# Matching a wanted density of states near the Fermi level among films that contain germanium

In this exercise we look among 15 films that contain germanium for one with a density of states near the Fermi level of 0.226 states/eV per atom, within 0.020 states/eV per atom. The density of states near the Fermi level is calculated for one candidate at a time with PBEsol in GPAW.

Before starting, we gather the mean nearest-neighbour distance of each candidate from earlier calculations in the following table.

| candidate | crystal structure | film | mean nearest-neighbour distance (Å) |
|---|---|---|---|
| TaGe2(0001) | P6_222 | 11.2 Å | 2.605 |
| ZnGeAsP(11-20) | R3m | 5.9 Å | 2.320 |
| TiGe2(010) | Fddd | 8.5 Å | 2.580 |
| Ta2NbGe6(001) | C222 | 13.5 Å | 2.608 |
| TiVSi2Ge2(100) | C2 | 6.2 Å | 2.509 |
| GeC3(100) | Imm2 | 7.1 Å | 1.589 |
| TiNbSi3Ge(100) | C2 | 4.2 Å | 2.558 |
| Pt2Ge3(001) | Pnma | 9.3 Å | 2.455 |
| BaCaGeSn(010) | – | 9 Å, Ba at the surface | 2.887 |
| Si3Ge4C(11-20) | P3m1 | 5.6 Å | 2.237 |
| WSiGe(010) | Cm | 6.9 Å | 2.545 |
| LiPd2Ge(110) | Heusler | 6.4 Å | 2.520 |
| Si6GeC(010) | Cm | 7.3 Å | 2.112 |
| NiGe(110) | Pnma | 4.3 Å | 2.367 |
| SrPd2Ge2(100) | I4/mmm | 4.4 Å | 2.566 |

Among films that contain germanium, earlier results show that the density of states near the Fermi level is mostly higher when the mean nearest-neighbour distance is larger, which gives us a sensible order in which to test the candidates.

The calculation for TiGe2(010), our first candidate, yields 0.546 states/eV per atom.

The result lies above the target. Following the rule of thumb, we pick a crystal whose mean nearest-neighbour distance is smaller, namely Si6GeC(010) (2.112 Å), and obtain 0.239 states/eV per atom.

With this result the search is over, because this crystal is the one being sought.